Among 8 crystals of space group Cm, one with an effective electron mass of 0.122 mₑ, within 0.020 mₑ, is sought. The effective electron mass is calculated for one candidate at a time at the PBE level with VASP. Values of the minimum direct gap from earlier calculations are given below for all candidates.

\begin{tabular}{lr}
\hline
candidate & minimum direct gap (eV) \\
\hline
Y5GaN6 & 1.0 \\
Nb2O5 & 2.6 \\
Al5GaInAs7 & 1.0 \\
Sc3Zn2GaO8 & 2.6 \\
Ga5InN6 & 1.1 \\
Ba3SrI4O2 & 3.3 \\
Lu4S5O & 2.3 \\
Mg2Cd3Te4Se & 1.1 \\
\hline
\end{tabular}

For crystals of space group Cm, it is known from earlier results that the effective electron mass is mostly larger where the minimum direct gap is larger. This relation is applied when candidates are chosen. The first candidate, Sc3Zn2GaO8, yields an effective electron mass of 0.397 mₑ. The value exceeds the target, so a candidate with a smaller minimum direct gap is chosen. For Lu4S5O (2.3 eV), 0.468 mₑ is obtained. This result for Lu4S5O runs counter to the rule of thumb, so the minimum direct gap cannot be the sole determining factor. The search continues with the remaining candidates. A smaller minimum direct gap is sought next because the value is too high, and Ga5InN6, with a minimum direct gap of 1.1 eV, gives 0.120 mₑ. With this value, the target of 0.122 mₑ is reached, and this crystal was taken as the answer after three runs.